# In search of the right pressure: the volume per atom of MoSiC2 (P-4m2)

Calculations with TPSS, performed in VASP 6.6.1, are used to locate the pressure at which MoSiC2 (P-4m2) has a volume per atom of 11.787 Å³, within 0.020 Å³. Within this study, a crystal can be computed at 0, 2.5, 5 and 7.5 GPa only.

Starting at 5 GPa gives a value of 11.511 Å³.

It is well established that pressure lowers the volume per atom. As the current result was too low, the setting 2.5 GPa was the sensible next choice, and it returned 11.641 Å³.

A linear estimate from the two most recent results points to roughly −0.3 GPa. The closest setting that can be used is 0 GPa, and it yields 11.778 Å³.

This meets the target within the tolerance, and three runs were needed in all.

The runs described above are gathered here in a single table, arranged in the order of their execution.

```
pressure (GPa),volume per atom (Å³)
5,11.511
2.5,11.641
0,11.778
```